We want the biaxial strain in the (001) plane at which Ba4Zr3SnO12 (P4/mmm) has an in-plane stress of -8.07 GPa. A deviation of up to 0.70 GPa is acceptable. The calculations use r2SCAN in the unnamed code. Only the settings -2, -1, +1 and +2 % are available for the calculations.

At -1 %, the calculation gives -3.66 GPa. The value so far is too high. We know that more stretching needs more tensile stress. This tells us which side to search. The next setting is -2 %, and it gives -7.74 GPa. This lies within the tolerance, so we are done.